The question here is what biaxial strain in the (100) plane brings the density of ZnSiO3 (Imm2) to 5.541 g/cm³, within 0.020 g/cm³. Runs with PBEsol in VASP are used to find it. Within this data set, results can only be looked up at -2.4, -1.2, 0, +1.2 and +2.4 %.

Starting at 0 %, the calculation gives 5.358 g/cm³. The value so far is too low. Since stretching a crystal usually lowers its density, the next run uses -1.2 %, which gives 5.455 g/cm³. From a straight line through the last two points, the target lies at about -2.3 %. The run at -2.4 %, which is closest to that, gives 5.550 g/cm³. This is within the tolerance, and the search ends after three runs.